Target: a volume per atom of 13.3 Å³ for Zr2TiPb3O9 (Cmmm), with a tolerance of 0.1 Å³. The setting to vary is the pressure, and the calculations use PET-OMAD-S in UPET. The settings available for the runs are 0, 3, 6 and 12 GPa, and no others.

The search opens with a run at 0 GPa, which gives 13.6 Å³. The value so far is too high. Since pressure lowers the volume per atom, we move to 3 GPa, which gives 13.3 Å³. This is within the tolerance, so the search ends here.